Identifying a crystal with a given formation energy among crystals that contain tantalum

The task is to find, among 11 crystals that contain tantalum, a crystal whose formation energy is -0.5943 eV/atom, within 0.0500 eV/atom. Each candidate is calculated in turn with r2SCAN as implemented in VASP.

As a starting point, the table below gives the mean nearest-neighbour distance of each candidate, taken from earlier calculations.

| candidate | structure | mean nearest-neighbour distance (Å) |
|---|---|---|
| TaNbC | P-3m1 | 2.19 |
| TaNb2VN4 | Pmm2 | 2.17 |
| TaPd5 | C2/m | 2.73 |
| Ta2W3CN4 | P-6m2 | 2.19 |
| TaNb | R-3m | 2.83 |
| TaW6 | R-3 | 2.74 |
| TaNbW2As8 | Cm | 2.58 |
| TaW2Mo2 | C2/m | 2.73 |
| TaNb4VN6 | P-62m | 2.19 |
| Ta2AsP | Imm2 | 2.55 |
| TaVS5 | P2_1/m | 2.19 |

Earlier results for crystals that contain tantalum show that those with a larger mean nearest-neighbour distance mostly have a higher formation energy. This tendency guides the choice among the candidates. For TaNb, the first candidate, the formation energy comes out as 0.1018 eV/atom. The result lies above the target. Moving to a smaller mean nearest-neighbour distance, we calculate Ta2AsP (mean nearest-neighbour distance 2.55 Å) and find -0.8119 eV/atom. A linear estimate from the last two results places the target near a mean nearest-neighbour distance of 2.62 Å. The closest remaining candidate is TaNbW2As8 (2.58 Å), which yields -0.3243 eV/atom. The search ends here without a match for the target of -0.5943 eV/atom. The results obtained so far, read alongside the guiding rule, indicate that the wanted crystal should have a mean nearest-neighbour distance between 2.55 Å and 2.58 Å. No candidate that remains untried has a mean nearest-neighbour distance in this interval. Of the crystals computed, Ta2AsP came closest, with a value of -0.8119 eV/atom.